Our question concerns Ba2ScNbO6 (P4/mmm): which biaxial strain in the (001) plane yields a mean nearest-neighbour distance of 2.220 Å within 0.003 Å? We proceed by running PBE calculations in the unnamed code. Since calculations could be done at 0, +1.5, +3 and +4.5 % only, the question must be answered among these values.

Starting at 0 %, we find 2.184 Å. At present the result is too low. We know that stretching a crystal usually moves its atoms apart, and this points towards +1.5 %. That setting gives 2.199 Å. Fitting a straight line to the last two runs puts the target at about +3.6 %. We take +3 %, as close as we can get, and find 2.214 Å. Still short of the target, we push on to +4.5 %, where the result is 2.229 Å. So the search ends without a match. Between +3 % and +4.5 % the result passes through 2.220 Å, but neither setting lands within the tolerance. The nearer is +3 % (2.214 Å). Interpolating linearly, the target would be met at about +3.6 %.